In this example, runs with rVV10 in the unnamed code are made at different settings of pressure until the change in volume per atom of H2C5S2BrN2 (P2_1/c) lies within 0.5 % of -6.1 %. The setting can take only the values 1, 2, 3 and 4 GPa, and each run uses one of these.

The search starts at 3 GPa. The result there is -12.5 %.

The result falls short of the target, but from one run alone the direction of change is unknown. A second run at 2 GPa gives -9.6 %.

A linear estimate gives about 0.8 GPa. The next run uses the nearest available setting, 1 GPa, and yields -5.8 %.

This is within the tolerance, so the search ends.

The table that follows summarizes every run above, ordered as performed.

\begin{tabular}{lr}
\hline
pressure (GPa) & change in volume (\%) \\
\hline
3 & -12.5 \\
2 & -9.6 \\
1 & -5.8 \\
\hline
\end{tabular}